Screening of crystals of space group P3m1 for a wanted density

To identify which of 13 crystals of space group P3m1 reaches a density of 10.148 g/cm³, within 0.200 g/cm³, the candidates are calculated in turn with r2SCAN+rVV10 in VASP. Values of the mean atomic mass are known for all candidates and are summarised below.

| candidate | mean atomic mass (u) |
|---|---|
| LiGaTe2 | 83.0 |
| GeBi3SbSe7 | 114.5 |
| Li4Se3S | 37.1 |
| Ge5SnC2 | 63.2 |
| WMoTeSe3 | 107.4 |
| Pt2MoTe3Se3 | 122.9 |
| TaPbC2 | 103.0 |
| TaSnPbC | 129.7 |
| TaSn3SeS7 | 70.0 |
| ScInGe2Te5 | 104.8 |
| Hg4Se3S | 133.9 |
| GaAlSb2 | 85.1 |
| TaW2Se4S2 | 103.2 |

Earlier results for crystals of space group P3m1 show that a higher mean atomic mass mostly goes with a higher density. This is used to guide the choice. A density of 8.143 g/cm³ is obtained for the first candidate, WMoTeSe3. This is too low, so a crystal with a higher mean atomic mass is taken next: TaSnPbC, with 129.7 u. It gives 10.248 g/cm³. TaSnPbC meets the target with 10.248 g/cm³, after two runs.